Crystals that contain yttrium: selection by band gap

Task: find which of 11 crystals that contain yttrium has a band gap of 3.08 eV, within 0.10 eV. Band gap calculated one candidate at a time with PBE in VASP. Known mean atomic mass for all candidates:

```
candidate,mean atomic mass (u)
YV6Sn6 (P6/mmm),85.14
YSc2AlN4 (Cmme),32.73
LaY2AlO6 (Cm),43.97
CeYAl4 (F-43m),56.16
Y3Ag2 (P4/mbm),96.49
CaYAgGe (C2/m),77.37
YAl3O6 (R3),26.58
LuYSc2O6 (Pm),44.98
YMgGaO4 (I4mm),35.28
YNiSb (half-Heusler),89.79
Na2YTe2F (Cmmm),68.18
```

Guide for the search: in earlier results for crystals that contain yttrium, band gap mostly falls as mean atomic mass rises, a higher mean atomic mass going with a smaller band gap. Start with YV6Sn6: 0.00 eV. Below target, so lower mean atomic mass next: LaY2AlO6, mean atomic mass 43.97 u, gives 2.86 eV. This is too low, so the next candidate has a lower mean atomic mass: YMgGaO4, with 35.28 u. It gives 3.01 eV. This crystal fits. No further candidates checked.